Aim: find the thickness of a film with (001) faces at which HfPdSi (Pnma) has a mean nearest-neighbour distance of 2.5394 Å, within 0.0010 Å. Method: PET-OMAD-S, run in UPET. No setting other than 3.8, 7.5, 11.3 and 15.1 Å can be run.

The first run, at 7.5 Å, gives 2.5296 Å. That is too low, and one run does not show which way to go. A second run at 11.3 Å gives 2.5360 Å.

That moved towards the target without reaching it, so the next run goes further, to 15.1 Å. It gives 2.5393 Å. That is within the tolerance, so the search ends here.